### Search among crystals that contain germanium for a given volume per atom

I searched 15 crystals that contain germanium for a volume per atom of 10.638 Å³ within 0.600 Å³. The volume per atom of each candidate was computed individually with PET-MAD-S 1.6 in UPET. The following table gives the known mean atomic mass for every candidate.

| candidate | structure | mean atomic mass (u) |
|---|---|---|
| Si8GeSnC10 | Pm | 27 |
| SiGeSn2O8 | C2/m | 39 |
| LaIrGe3 | I4mm | 110 |
| HfTiCu2Ge2 | Cmmm | 83 |
| Ru3SiGe4 | P3m1 | 78 |
| NbW2MoSi6Ge2 | Pm | 73 |
| RuGe2 | I4/mcm | 82 |
| Hf5GeN8 | R-3m | 77 |
| Ni4Si3Ge | Pm | 49 |
| GeSn5C2 | R3m | 86 |
| Ge2PbS3 | P-3m1 | 75 |
| CsGeI2Br | P4/mmm | 108 |
| W2SiGeO8 | Cmm2 | 50 |
| Ge9C | Cm | 67 |
| Si2GeSn | P3m1 | 62 |

Earlier results show a tendency among crystals that contain germanium: a higher mean atomic mass mostly goes with a larger volume per atom. This served as a guide for the choice.

I began with NbW2MoSi6Ge2, which gave 14.002 Å³. To bring the value down, I chose Si2GeSn, whose mean atomic mass is lower at 62 u. Its result was 24.364 Å³. With Si2GeSn, the value moved away from the target instead of toward it, so the mean atomic mass cannot be the only factor. As the result was above the target, the next candidate needed a lower mean atomic mass. Si8GeSnC10, with 27 u, gave 11.074 Å³. The calculation for Si8GeSnC10 gave 11.074 Å³, which meets the target of 10.638 Å³.